Using r2SCAN in VASP 6.6.1, we searched for the share of As replaced by P at which the lattice parameter a of GaAlAs2 (Cm) equalled 6.726 Å within 0.010 Å. Runs could be carried out only at 0, 33.3, 50, 83.3 and 100 %, so the search was restricted to these settings.

At 33.3 %, the first calculation gave 6.861 Å.

Too high, but one run alone did not reveal which way to move. A run at 0 % followed and gave 6.948 Å.

Treating the last two results as lying on a straight line gave an estimate of about 85 %, so the next run was made at 83.3 %, yielding 6.733 Å.

The result was close enough to 6.726 Å, within the tolerance, and the search stopped here.